Matching a required electron affinity within films that contain oxygen

This memo covers a search through 11 films that contain oxygen for an electron affinity of 3.517 eV, with a tolerance of 0.100 eV. I run RPBE calculations in VASP on one candidate at a time. I did not relax the structures in this step. They had been relaxed with PBEsol beforehand. The candidates and their band gaps, taken from earlier calculations, are listed below.

| candidate | crystal structure | film | band gap (eV) |
|---|---|---|---|
| Sc2TaNbO8(001) | Immm | 10.3 Å | 2.128 |
| Mg3ZnO4(010) | C2/m | 7.5 Å | 1.390 |
| ZrO2(110) | I4_1/amd | 7.1 Å | 3.312 |
| TaAlO4(010) | C2/c | 10.0 Å | 3.252 |
| YScO3(100) | C2/m | 17.5 Å | 3.854 |
| Hf3W2O10(001) | – | 8 Å, W at the surface | 0.339 |
| Nb2O5(010) | Pmmn | 12.9 Å | 1.279 |
| Ba2LaTaO6(010) | C2/m | 12.1 Å | 2.317 |
| Ta2O5(010) | Cmmm | 6.5 Å | 2.012 |
| MgO(10-10) | P6_3/mmc | 15.1 Å | 3.152 |
| Ti5S2O8(001) | – | 12 Å, S at the surface | 0.972 |

Earlier results for films that contain oxygen show that those with a larger band gap mostly have a smaller electron affinity. This relation guides the choice among the candidates.

The first candidate is Sc2TaNbO8(001), with an electron affinity of 4.745 eV.

Above the target, so next comes TaAlO4(010), whose band gap is larger at 3.252 eV. It gives 3.541 eV.

The result meets the target value 3.517 eV, so this is the crystal I was looking for.